The task is to find the strain along [1-100] under uniaxial stress that brings the density of TaW2MoS8 (P3m1) to 7.116 g/cm³, within 0.010 g/cm³. Calculations with PBE+D3(BJ) in VASP 6.6.1 answer it. We restrict the search to -1.5, 0, +1.5 and +3 %, since the setup allows runs at these settings only.

Our first run uses 0 % and returns 7.045 g/cm³.

The result so far is too low. Since stretching a crystal usually lowers its density, the search moves to -1.5 %, which gives 7.113 g/cm³.

This lies within the tolerance, and the search closes after two runs.